At what pressure does the elastic constant C11 of Mg2Ge (antifluorite) reach 136.27 GPa, to within 1.00 GPa? We answer this with calculations using PBEsol in Quantum ESPRESSO. Runs are available only at 0, 1.5, 3 and 4.5 GPa, and no intermediate settings may be used.

A first calculation at 0 GPa yields 111.77 GPa. The first run sat at the very edge of the available settings, and its value came out too low. That leaves only one direction in which to move, so the next run uses 3 GPa. The result is 128.06 GPa. A straight line through the last two runs reaches the target at about 4.5 GPa. The nearest available setting is 4.5 GPa, and it gives 135.78 GPa. This is within the tolerance of the target, so the search ends here.